Which of these 17 crystals that contain indium reaches a volume per atom of 11.260 Å³ within 0.800 Å³? Running them in turn with CHGNet 0.3.0 in the chgnet package.

Mean atomic mass is already known for every candidate. Listed below.

```
candidate            mean atomic mass (u)
GaIn3As2P2 (Amm2)                    78.2
InFeAgPd (F-43m)                     96.2
GaInP2 (Pmn2_1)                      61.6
Ga3In2N5 (R-3m)                      50.9
NbInO4 (P2/c)                        45.3
Ga2In2SbAs2P (C2)                    84.0
AlInAs2 (R3m)                        72.9
Al3InAs4 (P-43m)                     61.9
InNi2AsO6 (R3)                       40.3
AlIn2Sb2As (Pm)                      95.8
CsInWMoO8 (P3m1)                     54.6
ScGaIn2N4 (I-4)                      50.0
GaIn3O6 (R3)                         51.0
Al2In3Sb3As2 (Imm2)                  91.4
Al3InSb4 (R3m)                       85.4
ScInN2 (P4/mmm)                      46.9
In2AsP (P-4m2)                       83.9
```

We pick using a trend seen before in crystals that contain indium. Those with a higher mean atomic mass mostly have a larger volume per atom. The trend is not assumed beyond crystals that contain indium. Started with GaInP2. Got 23.066 Å³. Too high. Next comes InNi2AsO6, whose mean atomic mass is lower at 40.3 u. Its result is 10.736 Å³. This is the crystal we were looking for. The search ends.